For IrRuO4 (Cmmm), the biaxial strain in the (010) plane required for a density of 9.825 g/cm³ within 0.020 g/cm³ is located by successive LDA runs in SIESTA. Calculations are available only at the following settings: -2.4, -1.6, -0.8 and 0 %.

Starting at 0 %, the calculation returns 9.713 g/cm³.

It is known that stretching a crystal usually lowers its density. As the value so far is too low, the search moves to -0.8 %, which gives 9.826 g/cm³.

With this result inside the tolerance, the search concludes after two runs.

Interpolation between runs gives exactly 9.825 g/cm³ at about -0.793 %.